# The density of SiGeSn2O8 (Pm) as a function of biaxial strain in the (001) plane

We seek the biaxial strain in the (001) plane for which the calculated density of SiGeSn2O8 (Pm) equals 6.12 g/cm³ within 0.01 g/cm³. All runs use rigid-ion Morse in LAMMPS 22 Jul 2025. Only the settings 0, +0.5, +1 and +1.5 % can be computed.

Starting at +0.5 %, the calculation gives 6.19 g/cm³.

Result so far: too high. Physical basis for the next step: stretching a crystal usually lowers its density. Next setting: +1 %, giving 6.15 g/cm³.

From a linear estimate based on the last two runs, the target should be reached at roughly +1.38 %. The nearest available setting is +1.5 %, so the next run is made there. It gives 6.12 g/cm³.

The result lies within the tolerance of the target value, and the search stops after three runs.

The table that follows summarizes every run above, ordered as performed.

```
strain (%),density (g/cm³)
0.5,6.19
1,6.15
1.5,6.12
```